Adjustment of pressure to a target linear thermal expansion coefficient at 300 K in Li2O (antifluorite)

Calculations with PBEsol, carried out in Quantum ESPRESSO, are used to find the pressure at which Li2O (antifluorite) has a linear thermal expansion coefficient at 300 K of 12 ×10⁻⁶/K, to within 1 ×10⁻⁶/K. At settings other than 0, 2.5, 5 and 10 GPa, no runs could be done.

A first run is made at 0 GPa. It gives 20 ×10⁻⁶/K. The first run was made at one end of the available range of settings, and its value was too high. Only settings on one side therefore remain, and the next run, at 2.5 GPa, gives 17 ×10⁻⁶/K. Drawing a straight line through the two most recent results gives an estimate of about 6.7 GPa. At the nearest available setting, 5 GPa, the value is 15 ×10⁻⁶/K. By a linear estimate based on the last two runs, the target lies at about 8.8 GPa. The next run is therefore at 10 GPa, with the result 12 ×10⁻⁶/K. This result is close enough to the target of 12 ×10⁻⁶/K, so the search stops here, after four runs in total.